The target is a volume per atom of 10.50 Å³ for TaNbCN (P3m1), within 0.01 Å³. To find the pressure that gives it, runs with PBEsol in GPAW 26.7.0 were made. Only the following settings are available for the runs: 0, 2.5, 5 and 7.5 GPa.

At 2.5 GPa, the first run gives 10.58 Å³.

It is known that pressure lowers the volume per atom. As the current value is too high, the next setting is 5 GPa, and it gives 10.51 Å³.

With this, the search is complete after two runs.